Matching a target surface energy within films with (110) faces that contain ruthenium

Using PET-OMAD-S in UPET, we calculate the surface energy of 10 films with (110) faces that contain ruthenium one by one until one reaches 2.33 J/m² within 0.02 J/m². Previous calculations supply the mean nearest-neighbour distance for each candidate, listed here.

| candidate | crystal structure | film | mean nearest-neighbour distance (Å) |
|---|---|---|---|
| TaAlRu2(110) | P4/mmm | 8.7 Å | 2.5880 |
| RuSi(110) | CsCl type | 12.5 Å | 2.4656 |
| HfRu(110) | CsCl type | 11.3 Å | 2.7222 |
| ScRu(110) | CsCl type | 13.4 Å | 2.7045 |
| TiTaRu2(110) | P4/mmm | 4.4 Å | 2.5621 |
| RuO2(110) | Pa-3 | 5.1 Å | 1.8828 |
| ZnRu2Si(110) | P4/mmm | 6.2 Å | 2.4717 |
| AlGaRu2(110) | P4/mmm | 8.4 Å | 2.5496 |
| Al2CuRu(110) | Cmme | 6.5 Å | 2.4940 |
| ScHfRu2(110) | P4/mmm | 9.1 Å | 2.6831 |

The search draws on earlier results for films with (110) faces that contain ruthenium, in which the surface energy is mostly higher where the mean nearest-neighbour distance is larger.

1. Our first calculation, on Al2CuRu(110), returns 1.80 J/m².
2. Too low. The next candidate, ScRu(110), has a larger mean nearest-neighbour distance (2.7045 Å) and yields 2.02 J/m².
3. Since the value lies below the target, we choose a larger mean nearest-neighbour distance and calculate HfRu(110) (2.7222 Å), which gives 2.34 J/m².

The search therefore ends with this crystal after three runs.